We search 14 crystals of four elements for a minimum direct gap of 2.88 eV, allowing 0.10 eV. The candidates are calculated one after another with LDA, using Quantum ESPRESSO. From earlier calculations we know the formation energy of each candidate. These values are collected below.

\begin{tabular}{lr}
\hline
candidate & formation energy (eV/atom) \\
\hline
MgZn3CdS5 (R3m) & -0.95 \\
ZrHfPb2O6 (Pmm2) & -2.84 \\
ScGaCu2O4 (P-3m1) & -2.10 \\
CaMg2PN (P4/mmm) & -1.01 \\
CaPt3PbO8 (R3m) & -1.35 \\
CaHfO2F2 (R3m) & -3.91 \\
Mo2TeSe2S (P3m1) & -0.66 \\
BaAgTeF (P4/nmm) & -2.05 \\
AlGaIn4N6 (P3m1) & -0.49 \\
RbKIBr (R3m) & -1.88 \\
In2BAsP2 (Imm2) & -0.07 \\
Ba2ZrHfO6 (P4/mmm) & -3.73 \\
YSc3In2N6 (C2/m) & -1.45 \\
Li5GaTeN2 (P4/mmm) & -0.63 \\
\hline
\end{tabular}

In crystals of four elements, as earlier results show, the minimum direct gap is mostly smaller where the formation energy is higher. This points to which candidate to take.

Our first choice is Li5GaTeN2, and its minimum direct gap is 0.51 eV. Too low. A lower formation energy should help, so the next candidate is ZrHfPb2O6, with a formation energy of -2.84 eV/atom. It gives 2.49 eV. From a straight line through the two latest results, we expect the target near a formation energy of -3.28 eV/atom. The nearest remaining candidate is Ba2ZrHfO6, with -3.73 eV/atom, which gives 3.45 eV. Across three runs, no crystal was found that meets the requirement. The reasoning is as follows: the rule and the results gathered so far point to a formation energy between -3.73 eV/atom and -2.84 eV/atom, but none of the candidates still untried has a value in that window. The closest result was obtained for ZrHfPb2O6, namely 2.49 eV.